### Selection of a crystal with a given volume per atom from crystals that contain carbon

It is to be determined which of 10 crystals that contain carbon reaches a volume per atom of 17.58 Å³, with a tolerance of 0.40 Å³. The calculations are run one candidate at a time in GPAW, with PBEsol.

Known values of mean atomic mass for all candidates are given in the following table.

| candidate | structure | mean atomic mass (u) |
|---|---|---|
| Si3C3N8 | Pm | 16.6 |
| HfTiBC | Pmc2_1 | 62.3 |
| TiC | zinc blende | 29.9 |
| Zn3FeC4 | Immm | 37.5 |
| HfTaSnC | P3m1 | 122.5 |
| TaSiC2 | Pmm2 | 58.3 |
| AlC | P6_3/mmc | 19.5 |
| TaNbCS | Imm2 | 79.5 |
| SrYIr4C4 | F222 | 99.3 |
| Si5Sn2C | Cmm2 | 48.7 |

Previous calculations on crystals that contain carbon mostly show a larger volume per atom for those with a higher mean atomic mass. The search was guided accordingly.

1. The first candidate is AlC, for which 11.43 Å³ is obtained.
2. The value lies below the target, and a candidate with a higher mean atomic mass is taken: TaNbCS (79.5 u), which gives 13.17 Å³.
3. With the result below the target, HfTaSnC is calculated next, as its mean atomic mass of 122.5 u is higher. This yields 19.04 Å³.
4. The linear estimate from the last two results is a mean atomic mass of about 111.8 u. The remaining candidate nearest to that is SrYIr4C4, at 99.3 u, and it gave 14.00 Å³.

Search outcome: no match. According to the guiding rule and the values computed so far, the wanted crystal should have a mean atomic mass in the range 99.3 u to 122.5 u. No candidate left untested falls within this range. The closest value, 19.04 Å³, was given by HfTaSnC.